The aim is to find, among 13 crystals that contain barium, a crystal whose volume per atom is 11.4 Å³ within 0.6 Å³. We use SevenNet-l3i5+D3(BJ) in SevenNet and calculate one candidate at a time. We already know the mean atomic mass of all candidates. It is listed here.

| candidate | structure | mean atomic mass (u) |
|---|---|---|
| Ba2YSbO6 | Fm-3m | 58.1 |
| Ba2HfTiO6 | Fm-3m | 59.7 |
| BaO | rock salt | 76.7 |
| Ba2SrSn3O9 | P4/mmm | 57.5 |
| Ba3Sr2Ta2Nb2O15 | P3m1 | 57.3 |
| BaZrHfPbO6 | Pmmm | 71.0 |
| BaAgAs | P6_3/mmc | 106.7 |
| Ba2ZrTiO6 | Amm2 | 51.0 |
| Ba2TiSnO6 | Amm2 | 53.7 |
| BaCd2As2 | P-3m1 | 102.4 |
| BaAl2PbO6 | R32 | 49.4 |
| BaSrTi2O6 | R3m | 41.7 |
| BaCaTi2O6 | R3m | 36.9 |

In earlier results for crystals that contain barium, a higher mean atomic mass usually came with a larger volume per atom. The search makes use of this.

First we calculate Ba3Sr2Ta2Nb2O15 and obtain 14.2 Å³.

This is too high, so we go to a crystal with a lower mean atomic mass: BaAl2PbO6, whose mean atomic mass is 49.4 u. It gives 11.4 Å³.

The search ends here, since this crystal is the one sought.